Here is our question. At which thickness of a hydrogen-capped film with (001) faces does the minimum direct gap of Si (diamond) reach 1.4 eV, within 0.1 eV? We answer it with PBEsol calculations in VASP 6.6.1. Keep in mind that only a few settings are available. They are 5.4, 8.2, 10.9 and 13.6 Å.

At 13.6 Å, the first calculation yields 0.9 eV. A result that is too low at the outermost setting leaves only one direction open. The subsequent run therefore used 8.2 Å, for which the value was 1.4 eV. This value lies within the tolerance. The search ends after two runs.